**Volume per atom of Co2NiPt (P4/mmm) as a function of biaxial strain in the (001) plane**

Co2NiPt (P4/mmm): the biaxial strain in the (001) plane that gives a volume per atom of 11.453 Å³ within 0.020 Å³ is sought. Each run uses PBEsol in VASP 6.6.1. Only -2.4, -1.6, -0.8 and 0 % are open for calculation.

Run 1: 0 %, result 11.695 Å³. As stretching a crystal usually gives it more volume, a value that is too high calls for a step toward -1.6 %. That run gives 11.512 Å³. The last two runs put the target at about -2.12 % on a straight line. The closest setting, -2.4 %, gives 11.420 Å³. The search ends without a match. The target of 11.453 Å³ falls between the results for -2.4 % and -1.6 %, two neighbouring settings, and both miss the tolerance. -2.4 % comes closest, with 11.420 Å³. Linear interpolation puts the target near -2.11 %.